### Screening sheets that contain bromine for a given energy above the bulk

The aim here is to find, among 9 sheets that contain bromine, one with an energy above the bulk of 0.229 J/m² to within 0.006 J/m². Each candidate is calculated in turn using rVV10 in the unnamed plane-wave code.

The mean nearest-neighbour distance of every candidate is already known from earlier calculations. The table below collects these values.

```
candidate           form  mean nearest-neighbour distance (Å)
MoTe4Br     single layer                               2.8184
FeBr2       single layer                               2.6397
YBr             2 layers                               2.9384
CdFeBr4         2 layers                               2.6915
CrSBr       single layer                               2.4510
PbBr2       single layer                               3.0826
MnNiBr2Cl2  single layer                               2.5183
MnFePBr         4 layers                               2.3427
InBiI2Br4       2 layers                               2.8326
```

For sheets that contain bromine, a larger mean nearest-neighbour distance has mostly gone along with a lower energy above the bulk in earlier results. That trend guides which candidate to try.

First up is FeBr2, which gives 0.289 J/m². Too high, so a larger mean nearest-neighbour distance is called for. The next choice is InBiI2Br4, at 2.8326 Å, and it yields 0.247 J/m². From a linear estimate based on the last two results, the target lies at a mean nearest-neighbour distance of about 2.9153 Å. Among those left, YBr is nearest (2.9384 Å) and gives 0.300 J/m². Contrary to expectation, YBr takes us further from the target. The mean nearest-neighbour distance is evidently not the whole story, and the search continues. Since the result is above the target, the next candidate should have a larger mean nearest-neighbour distance. We pick PbBr2 (3.0826 Å), which gives 0.229 J/m². So this crystal is the one sought, found in four runs.